### Screening crystals of space group P6_222 for a target maximum zone-centre phonon frequency without LO shift

Which of 12 crystals of space group P6_222 has a maximum zone-centre phonon frequency without LO shift of 284.23 cm⁻¹, within 30.00 cm⁻¹? Calculations in MACE with MACE-MPA-0 answer this, one candidate after another. The table below lists the mean atomic mass of each candidate. These values are already known.

```
candidate  mean atomic mass (u)
Mg2Pd                      51.7
WSn2                      140.4
Mg2Co                      35.8
SiO2                       20.0
CaSeO4                     30.5
VGa2                       63.5
WPb2                      199.4
LaAl2C                     51.2
MoPb2                     170.1
LaAl2P                     56.0
CaTeO4                     38.6
GeO2                       34.9
```

Within crystals of space group P6_222, crystals with a higher mean atomic mass mostly show a lower maximum zone-centre phonon frequency without LO shift. This comes from earlier results. It guides which candidate we try. The first crystal tried is CaSeO4. The result is 849.18 cm⁻¹. The value lies above the target. So the next candidate should have a higher mean atomic mass. We take WSn2, whose mean atomic mass is 140.4 u. The result is 154.13 cm⁻¹. The value lies below the target. So the next candidate should have a lower mean atomic mass. We take VGa2, whose mean atomic mass is 63.5 u. The result is 228.10 cm⁻¹. The result is too low. The search moves to a lower mean atomic mass. The next candidate is Mg2Pd, at 51.7 u. It yields 265.73 cm⁻¹. This is within the tolerance of the target. This crystal is the one we were looking for.